### Finding the thickness of a film with (001) faces for a set electron affinity in YN (rock salt)

The task is to find the thickness of a film with (001) faces that brings the electron affinity of YN (rock salt) to 3.067 eV, within 0.030 eV. Each run uses PBEsol in GPAW 26.7.0. Runs are possible at 4.9, 7.3, 9.7 and 12.1 Å only.

The search begins at 7.3 Å, which yields 2.981 eV. The value is too low, and a single run gives no direction, so the next run uses 12.1 Å. It yields 3.150 eV.

The runs at 7.3 Å and 12.1 Å enclose the target. A run at 9.7 Å, between them, gives 3.059 eV. This meets the target of 3.067 eV within the tolerance, so no further run follows.